### Matching a wanted ionisation energy within a set of single layers

In this section, 13 single layers were searched for one with an ionisation energy of 5.234 eV to within 0.060 eV. The runs were made one after another with PBE in VASP 6.6.1. Relaxation of the crystal structures had been carried out earlier, with PBEsol.

For each candidate, the band gap was available from previous calculations, as the table shows.

```
candidate   band gap (eV)
CoPS4               0.813
ZnTeO4              2.083
CrBrO               0.585
PtSnSe3S            0.806
GeSnSb4Se8          0.326
GaTe                1.473
Zr3Se4S2            0.575
ZrHfSe3S            0.421
SbBrO               1.737
AlPS4               2.131
IrBr3               1.837
W2MoTe6             1.176
Mo3Se2S4            1.734
```

Among single layers, a larger band gap had mostly gone with a higher ionisation energy in earlier results. The choice of candidates followed this trend.

The first candidate was PtSnSe3S, whose ionisation energy came out at 5.407 eV.

Too high a value led to CrBrO, whose band gap of 0.585 eV was smaller. The calculation gave 5.205 eV.

The crystal examined last was accordingly the one being looked for.